A search was made for the biaxial strain in the (001) plane that brought the band gap of Si2Ge3SnN8 (Pm) to 1.974 eV, within 0.020 eV, using calculations with PBE in VASP 6.6.1. Runs were possible only at the following settings: 0, +1.2, +2.4 and +3.6 %.

Starting at +2.4 %, the calculation gave a value of 1.813 eV. The result fell short of the target. With only one run, the direction of change was not yet known, so a further run was made at +3.6 %, which gave 1.618 eV.

A linear estimate from the last two runs placed the target near +1.4 %. The run was made at the closest available setting, +1.2 %, and gave 1.980 eV. The value was within the tolerance, so the search concluded after three runs.